Search over biaxial strain in the (001) plane for AlNi (CsCl type). Goal: mean nearest-neighbour distance 2.4941 Å ± 0.0005 Å. Each run uses MEAM in LAMMPS 22 Jul 2025. Runs are available only at -1, -0.5, 0, +0.5 and +1 %.

The search begins at +1 %, with a result of 2.4952 Å. The last result was too high. Given that stretching a crystal usually moves its atoms apart, +0.5 % is chosen next. It yields 2.4938 Å. The target was 2.4941 Å. This result is within tolerance, and the search stops here. Interpolation between runs puts exactly 2.4941 Å at about +0.607 %.